## Screening crystals of three elements for a target Young's modulus

Which of 11 crystals of three elements has a Young's modulus of 161.46 GPa, within 20.00 GPa? The Young's modulus is calculated with MACE-MPA-0 in MACE 0.3.16, one candidate at a time. Each candidate's volume per atom, known from earlier calculations, is shown in the table.

| candidate | structure | volume per atom (Å³) |
|---|---|---|
| Sn3Te2S | I4/mmm | 30.21 |
| VMo3N4 | P-3m1 | 9.73 |
| AgSnBi | R-3m | 30.16 |
| Fe3Co2Pt7 | P-4m2 | 14.26 |
| WMo2N3 | P-3m1 | 9.95 |
| Ge2SeS | R-3m | 21.44 |
| GdAlO3 | C2/m | 13.27 |
| CuRh2Te4 | spinel | 24.19 |
| NbReGe4 | C2/m | 15.59 |
| Ni3Ag2Sn2 | Cm | 17.20 |
| CeNi4Ge | Cmmm | 14.26 |

For crystals of three elements, a larger volume per atom has mostly gone with a lower Young's modulus in earlier results. The choice is guided by that.

For Ge2SeS, the first candidate, the Young's modulus is 83.86 GPa.

Since the result falls short of the target, Ni3Ag2Sn2 follows, with a smaller volume per atom of 17.20 Å³, and yields 67.93 GPa.

The result for Ni3Ag2Sn2 moved away from the target, against the rule of thumb, so volume per atom is not all that counts. The search goes on. Since the result falls short of the target, GdAlO3 follows, with a smaller volume per atom of 13.27 Å³, and yields 161.15 GPa.

This crystal is the one sought, matching 161.46 GPa. The search ends after three runs.